We have 10 crystals of space group P-3m1. We want one whose density is 12.7 g/cm³, give or take 0.2 g/cm³. Candidates are calculated one by one with PBE in VASP 6.6.1.

We start from the mean atomic mass, which is known for all candidates:

```
candidate    mean atomic mass (u)
Hf4Ru2BN                   117.61
CaNb2Sn3O9                  48.40
ZrRuN2                      55.08
MnMoP2                      53.21
ZrTi2Pb3Se9                101.29
ScGaAu2O4                   71.58
ScAl2InO6                   30.97
SrNbAl2O6                   33.05
Cs2PtC2                     96.98
Cu2Ru3                      86.06
```

We use a rule from earlier results for crystals of space group P-3m1. A higher mean atomic mass usually comes with a higher density. This guides the choice.

1. First up is SrNbAl2O6, with a result of 4.6 g/cm³.
2. The value falls short. We choose ZrTi2Pb3Se9 next, since its mean atomic mass, 101.29 u, is higher. It gives 6.1 g/cm³.
3. That is too low. So we pick a crystal with a higher mean atomic mass: Hf4Ru2BN, whose mean atomic mass is 117.61 u. It gives 12.7 g/cm³.

This crystal meets the target of 12.7 g/cm³. The search is complete.